Here is a search problem. For CuAg5Sn2 (Pmm2), at which strain along [010] under uniaxial stress does the uniaxial stress come to 0.27 GPa within 0.05 GPa? The runs use PET-OMAD-S in UPET 0.3.1. The available settings are limited to -1, -0.5, +0.5 and +1 %.

Our first try is at -1 %, and it comes out at -0.91 GPa. The value so far is too low. Since more stretching needs more tensile stress, the next setting should be -0.5 %. It gives -0.45 GPa. Using a linear estimate through the last two points gives about +0.28 %. The nearest setting is +0.5 %, and there the value is 0.27 GPa. The result falls within the tolerance, so the search is finished after three runs.

All of the runs so far are collected in the following table, listed in the order they were made.

\begin{tabular}{lr}
\hline
strain (\%) & uniaxial stress (GPa) \\
\hline
-1 & -0.91 \\
-0.5 & -0.45 \\
0.5 & 0.27 \\
\hline
\end{tabular}